**Tuning the band gap of SrS (rock salt) by pressure**

At which pressure does the band gap of SrS (rock salt) come to 3.251 eV, within 0.010 eV? We answer this with HSE06 calculations in Quantum ESPRESSO. A relaxation with PBEsol precedes these calculations and fixes the structures. Runs are available at 0, 2, 4, 6 and 8 GPa and at no other setting.

The first run, at 0 GPa, gives 3.405 eV. With the first run at an end setting already too high, the search continues in the one direction left open. It tries 4 GPa and obtains 3.253 eV. The run at 4 GPa gives 3.253 eV, which meets the target of 3.251 eV. The search takes two runs.